## The volume per atom of Na2S (antifluorite) as a function of biaxial strain in the (001) plane

We determine the biaxial strain in the (001) plane at which the volume per atom of Na2S (antifluorite) reaches 23.431 Å³, within 0.060 Å³, using PBEsol calculations in VASP. Calculations are available only at -2, -1, 0, +1 and +2 %.

The first run, at 0 %, gives 22.806 Å³. It is known that stretching a crystal usually gives it more volume. As the result was too low, the search moved to +2 % and obtained 23.448 Å³. This value falls within the tolerance, and no further runs are needed.